The aim is to find the biaxial strain in the (001) plane that brings the minimum optical phonon frequency of AlRu (CsCl type) to 315 cm⁻¹, to within 2 cm⁻¹. Calculations use r2SCAN in VASP 6.6.1. Any run has to use one of -2.4, -1.2, +1.2 and +2.4 %.

We start at -2.4 % and obtain 338 cm⁻¹. Starting from an extreme setting left just one direction open once the first value proved too high. Next in line is +1.2 %, which yields 314 cm⁻¹. That is close enough to the target of 315 cm⁻¹, and the search stops here.